To find the biaxial strain in the (110) plane at which SnO2 (rutile) has a maximum zone-centre phonon frequency without LO shift of 680 cm⁻¹ (within 3 cm⁻¹), I ran PBE calculations in VASP. Only -2.4, -1.2, 0, +1.2 and +2.4 % are available as settings for the runs.

The first run, at 0 %, gives 706 cm⁻¹. That is too high, and one run does not show which way to go, so the second run is at -2.4 %. It gives 763 cm⁻¹.

Drawing a straight line through the last two results gives roughly +1.1 %. The next run is at +1.2 %, the nearest available setting, and gives 687 cm⁻¹. The last step helped but did not go far enough. At +2.4 %, further in the same direction, the result is 674 cm⁻¹. The search ends without a match. The results for +1.2 % and +2.4 %, which are adjacent settings, bracket 680 cm⁻¹, yet both miss the tolerance. Best is +2.4 % with 674 cm⁻¹, and interpolating linearly gives about +1.8 %.